Among 9 films with (111) faces, we look for one with an ionisation energy of 7.996 eV, to within 0.200 eV. Each candidate is calculated in turn with LDA, using CP2K. The following table lists the band gap for each candidate, taken from earlier calculations.

| candidate | crystal structure | film | band gap (eV) |
|---|---|---|---|
| Ag2O(111) | Pn-3m | 8.1 Å | 0.544 |
| Mg2C(111) | antifluorite | 15.7 Å | 1.120 |
| Ca3Cl2F4(111) | – | 9 Å, Cl at the surface | 5.541 |
| Na2Te(111) | antifluorite | 16.4 Å | 2.052 |
| Ge(111) | diamond | 13.1 Å, H-capped | 0.542 |
| CaF2(111) | – | 9 Å, F at the surface | 6.776 |
| Si(111) | diamond | 18.8 Å, H-capped | 0.774 |
| CaCl2(111) | fluorite | 7.6 Å | 5.047 |
| Ca3Br2F4(111) | – | 9 Å, Br at the surface | 4.303 |

Earlier results for films with (111) faces show that those with a larger band gap mostly have a higher ionisation energy, and this guides the choice. For Si(111), the first candidate, the ionisation energy is 4.635 eV. The result falls short of the target. Next comes Ca3Br2F4(111), with a larger band gap of 4.303 eV, and it gives 8.047 eV. So this is the crystal in question, and no further candidates need to be checked.